# Finding a crystal with a given ionisation energy among films that contain selenium

The question here is which of 15 films that contain selenium has an ionisation energy of 4.363 eV, within 0.080 eV. The ionisation energy is calculated with r2SCAN in GPAW 26.7.0, one candidate at a time. We already have the mean nearest-neighbour distance of every candidate from earlier calculations. These values are:

```
candidate          crystal structure    film  mean nearest-neighbour distance (Å)
Cd2SeS(100)                   Pmn2_1   6.3 Å                               2.5179
SnPb2Te2Se(11-20)              P-3m1   4.4 Å                               2.8828
CuGeAsSe(11-20)                  R3m   7.9 Å                               2.3743
LiGaSe2(110)                   I-42d   4.2 Å                               2.4714
HgSe(110)                zinc blende   4.3 Å                               2.5947
Zn2TeSe(11-20)                  P3m1   4.2 Å                               2.4186
PbSe(001)                  rock salt  12.4 Å                               2.8517
Cd2TeSe(100)                  Pmn2_1   8.9 Å                               2.6524
BaSe(001)                  rock salt  10.0 Å                               3.2858
HfTiSe4(010)                  P2_1/m   7.7 Å                               2.4562
CaSe(110)                  rock salt   8.3 Å                               2.8575
MgPbTeSe(11-20)                  R3m   6.4 Å                               2.7342
HfSe(11-20)                  WC type   7.0 Å                               2.6399
Na4SeS(101)                   P4/mmm  15.3 Å                               2.8445
SnSe(001)                  rock salt  12.0 Å                               2.7115
```

Earlier results for films that contain selenium show that those with a larger mean nearest-neighbour distance mostly have a lower ionisation energy. This guides the choice of the next candidate.

First we calculate MgPbTeSe(11-20), which gives 4.779 eV. The value is too high, which points to a larger mean nearest-neighbour distance. The next choice, PbSe(001) at 2.8517 Å, yields 4.624 eV. The result lies above the target, so the search moves to a larger mean nearest-neighbour distance. SnPb2Te2Se(11-20), at 2.8828 Å, gives 4.696 eV. This did not go as the rule of thumb suggested: SnPb2Te2Se(11-20) is further from the target. The mean nearest-neighbour distance is only part of the picture, so we continue. Since the result exceeds the target, the next choice is BaSe(001), whose mean nearest-neighbour distance of 3.2858 Å is larger. It yields 4.405 eV. This is the crystal we were looking for, and the search ends here.